## SiO2 (rutile): the biaxial strain in the (001) plane at which a target minimum direct gap is reached

The question is at which biaxial strain in the (001) plane the minimum direct gap of SiO2 (rutile) reaches 5.06 eV, within 0.01 eV. It is answered by PBEsol calculations in Elk. All structures had been relaxed beforehand, with PBE. No settings other than -1.5, -1, -0.5 and 0 % are accessible for the runs.

A first run at 0 % gives 4.97 eV.

Too low a value was returned by the first run, made at an extreme setting. This left settings on a single side, of which -1 % was taken next. It gave 5.13 eV.

The last two runs are joined by a straight line, which meets the target at about -0.56 %. The nearest setting, -0.5 %, gives 5.05 eV.

With 5.05 eV at -0.5 %, the target is reached. The search took three runs.